## A target band gap among crystals of space group Cmc2_1

Calculations with AM05 in VASP are used, one candidate at a time, to find which of 9 crystals of space group Cmc2_1 has a band gap of 0.565 eV to within 0.080 eV. Prior to the calculations reported here, each structure was relaxed with r2SCAN.

The mean atomic mass is already known for every candidate and is listed below.

| candidate | mean atomic mass (u) |
|---|---|
| Ag2GeS3 | 64.1 |
| MgCd2Se3 | 81.0 |
| MgZnCd2O4 | 47.3 |
| Ag2SiTe3 | 104.4 |
| Ti2N2O | 27.9 |
| Ge2N2O | 37.9 |
| MgCd3O4 | 53.2 |
| Na2GeS3 | 35.8 |
| MgZn3O4 | 35.6 |

As earlier results for crystals of space group Cmc2_1 show, those with a higher mean atomic mass tend to have a smaller band gap, which serves as a guide in choosing candidates.

The first candidate is Ti2N2O, with a band gap of 2.078 eV. Since the value is too high, a crystal with a higher mean atomic mass is chosen next. This is Ag2GeS3, with 64.1 u, and it gives 0.572 eV. The tolerance is satisfied, which identifies this crystal as the one the search was looking for.